This section identifies a crystal among 12 crystals of space group P4mm whose minimum optical phonon frequency equals 144.0 cm⁻¹ within 4.0 cm⁻¹. Each candidate is calculated in turn with PBEsol in VASP. The table below gives the bulk modulus of every candidate from earlier calculations.

| candidate | bulk modulus (GPa) |
|---|---|
| TiCr2WC2 | 291.0 |
| Na2Mg2CS | 44.5 |
| Sr2Cu2SeSF2 | 71.5 |
| NaLiAg2Se2 | 43.3 |
| NaTi2BiO6 | 80.8 |
| ZnIrRuSn | 213.3 |
| MnFeNiPd | 177.3 |
| Pt2SiGe | 182.3 |
| TiCoCu2 | 175.0 |
| Rb2Ca2SbAs | 20.5 |
| MnFeNiPt | 197.2 |
| CdCoNiGe | 152.5 |

The choice follows a trend from earlier results: among crystals of space group P4mm, a higher bulk modulus mostly comes with a higher minimum optical phonon frequency.

The first candidate is CdCoNiGe, whose minimum optical phonon frequency comes out at 98.0 cm⁻¹.

Since the result is too low, the next candidate has a higher bulk modulus. TiCr2WC2 (291.0 GPa) gives 144.6 cm⁻¹.

The value matches the target of 144.0 cm⁻¹ within the tolerance, so this crystal ends the search after two runs.